Our question: at what biaxial strain in the (0001) plane does the density of MgZnO2 (R-3m) reach 5.18 g/cm³, within 0.02 g/cm³? We answer it with SevenNet-0 calculations in SevenNet. The available settings are -4.5, -3, -1.5 and 0 %. No values in between can be computed here.

Run one, at 0 %, gives 5.09 g/cm³. Physics tells us that stretching a crystal usually lowers its density. The value is too low, so we step to -3 %. The result is 5.30 g/cm³.

Draw a straight line through the last two runs. It reaches the target at about -1.3 %. The nearest available setting is -1.5 %. It gives 5.19 g/cm³. That meets the tolerance. No further runs are needed.